This experiment searches 10 crystals that contain zirconium for a minimum direct gap of 3.28 eV, allowing 0.05 eV either way. Each candidate is calculated separately with LDA, using SIESTA 5.4.2. The formation energy of each candidate is known from earlier calculations and is listed in the table below.

```
candidate,structure,formation energy (eV/atom)
CaZrN2,R-3m,-2.18
BaZrO3,cubic perovskite,-3.82
BaZr2SnO6,P4/mmm,-3.25
PbZrO3,R3m,-2.88
SrCaZr2O6,I-42m,-3.78
Zr3GeO8,Amm2,-3.42
ZrO2,P2_1/c,-3.95
BaCaZr2O6,I-42m,-3.77
Ba3Zr2O7,I4/mmm,-3.69
SrZrO3,P4/mbm,-3.80
```

A guide for the search comes from earlier results for crystals that contain zirconium. Within this group, a higher formation energy mostly goes with a smaller minimum direct gap.

1. Zr3GeO8 is calculated first, and its minimum direct gap is 2.46 eV.
2. Because the last result falls short of the target, ZrO2 is taken next for its lower formation energy of −3.95 eV/atom. Its result is 3.59 eV.
3. Assuming a linear relation through the last two results, the target corresponds to a formation energy of about −3.80 eV/atom. The remaining candidate closest to this is SrZrO3, with a formation energy of −3.80 eV/atom, and it yields 3.31 eV.

That is within the tolerance, so this is the crystal the search was meant to find.